### Finding the biaxial strain in the (010) plane at which Al3GaInP5 (Imm2) reaches a target density

Calculations with PBE+D4 in CP2K 2026.2 are used to find the biaxial strain in the (010) plane at which the density of Al3GaInP5 (Imm2) equals 3.208 g/cm³ to within 0.010 g/cm³. Within this work, runs are possible at -2.4, -1.2, 0, +1.2 and +2.4 % and at no other settings.

At +1.2 %, the first run yields 3.229 g/cm³. It is known that stretching a crystal usually lowers its density. With the present value too high, the next run therefore uses +2.4 %, which yields 3.174 g/cm³. Neither of the adjacent settings +1.2 % and +2.4 % meets the tolerance, although the target of 3.208 g/cm³ lies between their results. The closest result belongs to +1.2 %, with 3.229 g/cm³. A linear estimate between the two puts the crossing at roughly +1.7 %.